Among 9 films with (100) faces, the aim is one with an electron affinity of 1.607 eV, give or take 0.100 eV. The electron affinity is calculated with r2SCAN in GPAW for one candidate after another.

For every candidate, the band gap is known from previous calculations:

```
candidate        crystal structure             film  band gap (eV)
BaTeS2(100)                P-42_1m            3.6 Å          1.232
BaMgSi(100)                 P4/nmm            4.6 Å          0.499
Hf2N2O(100)                   C2/m           17.7 Å          2.365
Cd2TeSe(100)                P4/nmm            4.2 Å          0.971
Tl2CdGeTe4(100)              I-42m           12.5 Å          1.054
Si2Ge3Sn(100)               Pmn2_1  4.0 Å, H-capped          2.285
CdHgS2(100)                 Pmn2_1            8.5 Å          1.716
KH2N(100)                 P4_2/ncm            5.0 Å          2.570
Al2InSbAs2(100)               Imm2            6.3 Å          0.383
```

For films with (100) faces, earlier calculations suggest that the electron affinity is mostly smaller when the band gap is larger. The choice of candidates follows that trend.

1. First up is Si2Ge3Sn(100), with a result of 2.843 eV.
2. Above the target, then. Next in line is KH2N(100), chosen for its larger band gap of 2.570 eV, and it gives 1.030 eV.
3. Below the target, then. Next in line is Hf2N2O(100), chosen for its smaller band gap of 2.365 eV, and it gives 2.614 eV.

In the end, no crystal turned up. Between 2.365 eV and 2.570 eV is where the band gap of the sought crystal ought to fall, according to both the rule behind the search and the values obtained so far, but every candidate not yet tried lies outside that band. The best near miss was KH2N(100), at 1.030 eV.